Which of 9 crystals that contain gallium has a Debye temperature of 278 K, within 20 K? The Debye temperature is calculated with PBEsol in Quantum ESPRESSO 7.5, one candidate at a time.

Earlier calculations give the mean nearest-neighbour distance for each candidate, as listed below.

```
candidate,mean nearest-neighbour distance (Å)
AlGa2N3 (P3m1),1.9181
Ga2BSbAs2 (I-4m2),2.3455
Ga2CdS4 (spinel),2.4625
GaBN2 (P-4m2),1.7031
Ga2Se2S (Cm),2.3489
ScAlGa2N4 (P-42m),1.9424
GaIn3P4 (Amm2),2.4512
GaAlSb2 (P3m1),2.6498
GaInAsP (Pmm2),2.4469
```

For crystals that contain gallium, earlier results indicate that the Debye temperature is mostly lower where the mean nearest-neighbour distance is larger, which informs the choice of candidate.

First, Ga2BSbAs2 is calculated, giving 332 K. GaInAsP follows, as its mean nearest-neighbour distance of 2.4469 Å is larger and the last result was too high. The result is 309 K. Drawing a straight line through the last two results points to a mean nearest-neighbour distance of about 2.5836 Å. GaAlSb2, with 2.6498 Å, is nearest among those left and gives 264 K. That value lies within the tolerance, and the search among crystals ends here after three runs.